Out of 11 crystals of three elements, which one has a band gap of 1.1 eV, within 0.1 eV? We calculate band gap one candidate at a time with WC in Elk 10.4.9. For the structures, we started from ones relaxed with PBE.

Here's the mean atomic mass of each candidate, which we already know:

\begin{tabular}{lr}
\hline
candidate & mean atomic mass (u) \\
\hline
GaBiN2 (R-3m) & 76.68 \\
SrCa2F6 (Immm) & 31.31 \\
Rb2MoCl6 (Fm-3m) & 53.29 \\
TlNi2Se2 (I4/mmm) & 95.94 \\
In3As2P (I-4m2) & 87.55 \\
LuNiSb (half-Heusler) & 118.47 \\
TiTaSi4 (F222) & 56.86 \\
SnPbO3 (cubic perovskite) & 74.78 \\
ScInN2 (P3m1) & 46.95 \\
ScGaN2 (R-3m) & 35.67 \\
ZnGeP2 (I-42d) & 49.99 \\
\hline
\end{tabular}

Looking at earlier results for crystals of three elements, we see that a higher mean atomic mass usually comes with a smaller band gap. That tells us where to look.

1. We begin with GaBiN2 and get a band gap of 0.0 eV.
2. Too low. Next is TiTaSi4, whose mean atomic mass is lower at 56.86 u, and it gives 0.0 eV.
3. Since the result is below the target, we pick ScInN2 with its lower mean atomic mass of 46.95 u. That gives 1.3 eV.
4. From a straight line through the last two results, the target sits at about 48.47 u in mean atomic mass. Nearest of the remaining candidates is ZnGeP2 (49.99 u), which gives 1.1 eV.

This crystal fits, and the search ends after four runs.